Which of 11 crystals that contain nitrogen has a band gap of 4.207 eV, within 0.200 eV? The band gap is calculated for one candidate at a time with GLLB-SC in GPAW. The structures were not relaxed with the method used here. They were relaxed with rev-vdW-DF2 first.

The mean atomic mass of each candidate is listed below. These values are already known.

| candidate | structure | mean atomic mass (u) |
|---|---|---|
| AlN | P6_3/mmc | 20.49 |
| InB2N3 | Amm2 | 29.74 |
| AlIn2N3 | Cmcm | 49.77 |
| B8SbN7 | Fmm2 | 19.14 |
| Ge2BrN | Pmn2_1 | 59.79 |
| GaN | P-6m2 | 41.87 |
| Ge2IN | Pmn2_1 | 71.54 |
| MoSiN2Cl4 | Amm2 | 36.73 |
| AlBN2 | Amm2 | 16.45 |
| MoSiN2F4 | Amm2 | 28.51 |
| BN | Fmm2 | 12.41 |

Earlier results for crystals that contain nitrogen show that a higher mean atomic mass mostly goes with a smaller band gap. This guides the choice among the candidates. The first calculation, for GaN, gives 2.761 eV. That is too low. The next candidate has a lower mean atomic mass. It is MoSiN2F4, at 28.51 u, and it gives 3.914 eV. A linear estimate from the last two results gives a mean atomic mass of about 25.11 u. The nearest remaining candidate is AlN, with 20.49 u. Its result is 4.067 eV. This crystal meets the target of 4.207 eV. The search stops here.